# Required pressure for a target volume per atom in AlSb (R-3m)

We need the pressure that brings the volume per atom of AlSb (R-3m) to 21.3 Å³, within 0.1 Å³. Runs are made with PET-OMAD-S in UPET. The run grid is fixed at 0, 2, 4 and 6 GPa. Points between these settings cannot be run.

The first run is at 0 GPa. It gives 22.2 Å³. It is known that pressure lowers the volume per atom. The value is too high, so 2 GPa is the next setting. It gives 21.5 Å³. Right direction, too small a step. We go on to 4 GPa. Result: 21.0 Å³. No setting meets the tolerance. The target 21.3 Å³ lies between the results for 2 GPa and 4 GPa, two neighbouring settings. Neither is close enough. The nearest is 2 GPa, with 21.5 Å³. A straight line between the two results reaches the target at about 2.8 GPa.

Table of all runs, in the order performed:

\begin{tabular}{lr}
\hline
pressure (GPa) & volume per atom (Å³) \\
\hline
0 & 22.2 \\
2 & 21.5 \\
4 & 21.0 \\
\hline
\end{tabular}